# Matching a target maximum zone-centre phonon frequency without LO shift within crystals of space group R3m

Among 15 crystals of space group R3m we look for a crystal whose maximum zone-centre phonon frequency without LO shift is 210 cm⁻¹ to within 20 cm⁻¹. Each candidate is calculated separately with PET-OMat-S, using UPET 0.3.1. The mean nearest-neighbour distance of each candidate is known from earlier calculations and is listed below.

| candidate | mean nearest-neighbour distance (Å) |
|---|---|
| Cd5TeSeS3 | 2.62 |
| MgZn4S5 | 2.37 |
| In7As3P4 | 2.60 |
| LiAlSe2 | 2.38 |
| CrAgSe2 | 2.55 |
| Co3Sn2SeS | 2.33 |
| Al2CoNi | 2.45 |
| Ti2AlPd2P | 2.54 |
| AlFeAs2O6 | 1.86 |
| CrCdSe2 | 2.56 |
| ZrNbMoC2 | 2.20 |
| TaMoN | 2.16 |
| Ga3In2Sb5 | 2.73 |
| GaIn4Sb2As3 | 2.67 |
| Zn2Pb3Se2S3 | 2.63 |

For crystals of space group R3m, earlier results suggest that a larger mean nearest-neighbour distance usually comes with a lower maximum zone-centre phonon frequency without LO shift, so the choice follows that trend.

The calculation for Cd5TeSeS3, the first candidate, gives a maximum zone-centre phonon frequency without LO shift of 275 cm⁻¹. The result is above the target. The next candidate should have a larger mean nearest-neighbour distance, and Ga3In2Sb5 (mean nearest-neighbour distance 2.73 Å) gives 203 cm⁻¹. The search ends here after two runs: this crystal meets the target.